## Selecting from crystals that contain calcium by median optical transition energy

Among 12 crystals that contain calcium, one with a median optical transition energy of 8.605 eV (tolerance 0.200 eV) is sought. Candidates are calculated one after the other with HSE06 in VASP.

For each candidate, the band gap is already known from previous calculations. The values are:

```
candidate                  band gap (eV)
SrCaTi2O6 (P4/mmm)                  3.36
CaAg2S2 (P-3m1)                     1.87
CaHF (P4/nmm)                       3.82
CaH2 (fluorite)                     1.11
CaF2 (fluorite)                     9.31
CaHF (P-43m)                        5.03
Ca2GeO4 (I4/mmm)                    5.10
CaHF (half-Heusler)                 6.18
CaHF (P4_222)                       4.64
Ca4H7F (P-43m)                      2.17
CaTiO3 (cubic perovskite)           3.40
Ca4H3F5 (P-43m)                     6.35
```

Among crystals that contain calcium, a larger band gap has mostly gone together with a higher median optical transition energy in earlier results. The search uses this as a guide. Starting with Ca4H3F5, we obtain a median optical transition energy of 12.086 eV. Since the value is too high, the next candidate is SrCaTi2O6, with a smaller band gap of 3.36 eV. Its result is 8.517 eV. Since this is within the tolerance of the target, no further crystals need to be examined.